Among 14 sulfur-doped crystals, we look for a substitution energy of 3.08 eV within 0.20 eV. Candidates are run one after another with PBEsol in VASP. Earlier calculations give the change in volume per atom of each candidate, listed below.

```
candidate   crystal structure                     defect  change in volume (%)
B3AsN2                   P3m1  S-doped, cell of 24 atoms                 -1.54
Zr3O                   P6_322  S-doped, cell of 24 atoms                  3.57
Si3Bi2O9               P6_3/m  S-doped, cell of 28 atoms                  5.50
KB6                     Pm-3m  S-doped, cell of 28 atoms                  2.63
Be2SiGeP4                 I-4  S-doped, cell of 32 atoms                 -0.23
KZn2BCl2O3                R32  S-doped, cell of 36 atoms                  0.25
YSc2InN4               I4/mmm  S-doped, cell of 32 atoms                  2.87
ZrHf2CN2                 P3m1  S-doped, cell of 24 atoms                  2.95
ZnSiBiAs                  R3m  S-doped, cell of 28 atoms                 -0.06
GaIn3As4                 Amm2  S-doped, cell of 32 atoms                  0.29
Zr2AlC               P6_3/mmc  S-doped, cell of 32 atoms                  1.38
CdHg4Te5                  R3m  S-doped, cell of 30 atoms                 -1.95
CdGeAsP                   R3m  S-doped, cell of 28 atoms                 -0.49
Ga4AsP3                   R3m  S-doped, cell of 32 atoms                  0.86
```

For sulfur-doped crystals, earlier results mostly pair a larger change in volume per atom with a higher substitution energy. Candidates are picked with this in mind.

The first candidate is S-doped KB6, with a substitution energy of -1.35 eV.

The value lies below the target. Next is S-doped Si3Bi2O9, whose change in volume per atom of 5.50 % is larger, and it gives 3.94 eV.

Above target, so we choose a smaller change in volume per atom. S-doped Zr3O (3.57 %) gives 3.04 eV.

With 3.04 eV, S-doped Zr3O reaches the target of 3.08 eV. This took three runs.